The aim here is to find the pressure for which NbSe2 (P6_3/mmc) has a mean nearest-neighbour distance of 2.593 Å, to within 0.001 Å. Calculations were carried out with VASP 6.6.1 at the PBE+D3(BJ) level. Runs are available at 0, 1, 2 and 3 GPa and at no other settings.

At 3 GPa, the calculated value is 2.578 Å. The value obtained so far is too low. Since pressure usually brings the atoms closer together, the next run was made at 2 GPa, which gives 2.583 Å.

From the last two runs, a linear estimate puts the target at approximately 0.0 GPa. At 0 GPa, the closest available setting, the value is 2.593 Å. This lies within the tolerance, and the search ends here.

The following table gives every run mentioned above, in the sequence in which the runs were carried out.

| pressure (GPa) | mean nearest-neighbour distance (Å) |
|---|---|
| 3 | 2.578 |
| 2 | 2.583 |
| 0 | 2.593 |